Among 10 crystals of three elements, we searched for one with a density of 4.9 g/cm³ to within 0.1 g/cm³. Each candidate was calculated in turn with PET-MAD-S 1.6 as implemented in UPET. The table below gives the known mean atomic mass for each candidate.

```
candidate,structure,mean atomic mass (u)
Zn2CdS3,Imm2,56.56
CuSbS2,Pnma,62.36
TiSiC2,P3m1,24.99
V2Si3Ge,Amm2,43.13
NbV2C3,Immm,38.47
Ge5Te4S,I4/mmm,90.56
In4SbN3,Pmm2,77.88
Ta2GeSn,P3m1,138.31
Lu4S5O,C2,87.62
LiBiBr6,R-3,86.92
```

Earlier results for crystals of three elements show that those with a higher mean atomic mass mostly have a higher density. This trend guides the choice of candidates. The first calculation, for Lu4S5O, gave 6.7 g/cm³. The last result exceeded the target. We therefore moved to a lower mean atomic mass and calculated Zn2CdS3 (56.56 u), obtaining 4.4 g/cm³. The last two results define a straight line that reaches the target at a mean atomic mass of about 63.31 u. The nearest remaining candidate, CuSbS2 with 62.36 u, gave 4.9 g/cm³. It is therefore the crystal that was looked for. The search required three runs.